Among 12 crystals that contain tungsten, the aim was a minimum direct gap of 1.810 eV to within 0.040 eV. Each candidate was calculated in turn with optB88-vdW in CP2K 2026.2.

Earlier calculations had given the formation energy for every candidate, as listed below.

| candidate | structure | formation energy (eV/atom) |
|---|---|---|
| W2TeSe3 | Imm2 | -0.378 |
| W2Te3S | P3m1 | -0.179 |
| WSe2 | P6_3mc | -0.536 |
| WSe2 | P6_3/mmc | -0.536 |
| W3Te5S | Cm | -0.192 |
| WTeS | P6_3mc | -0.441 |
| WMo3Se8 | Imm2 | -0.625 |
| W2Mo2TeSe7 | Pm | -0.528 |
| WSeS | R3m | -0.781 |
| W3Te5Se | Cm | -0.119 |
| WS2 | R3m | -1.041 |
| WMoTe2Se2 | P-6m2 | -0.333 |

Earlier results for crystals that contain tungsten showed that those with a higher formation energy mostly had a smaller minimum direct gap, and this guided the choice.

First, W3Te5Se was calculated and gave 0.887 eV. Since the result was too low, we chose WMo3Se8, with a lower formation energy of -0.625 eV/atom. It gave 1.210 eV. Too low: the next choice was WS2, whose formation energy was lower at -1.041 eV/atom. The result was 1.815 eV. With this result the crystal was identified, and the search was complete.